The task is to find the pressure at which Ti3Bi4O12 (C2/m) has a volume per atom of 12.3 Å³, to within 0.1 Å³. Calculations with PET-MAD-S 1.6, performed in UPET 0.3.1, provide the answer. Runs are available at 0, 4, 8 and 12 GPa and at no other settings.

The first run, at 0 GPa, gives 12.9 Å³. Because the current value is too high and pressure lowers the volume per atom, the setting is moved accordingly. The run at 4 GPa gives 12.4 Å³. The result falls within the tolerance, and the search stops after two runs.